Adjusting biaxial strain in its plane to reach a set film height for BiAsTeSe2 (single layer)

The film height of BiAsTeSe2 (single layer) is to be brought to 7.27 Å (tolerance 0.01 Å) by varying the biaxial strain in its plane. Each run uses PBE in SIESTA. Runs can be set up at -2, -1, 0, +1 and +2 %. Intermediate settings are not possible.

Starting at 0 %, the result is 7.13 Å.

Below target. To find the direction, a second run at −1 %: 7.20 Å.

The last two runs, joined by a straight line, put the target near −2.0 %. At −2 %, the nearest setting, the result is 7.27 Å.

The target was 7.27 Å, and this result is within tolerance. Done.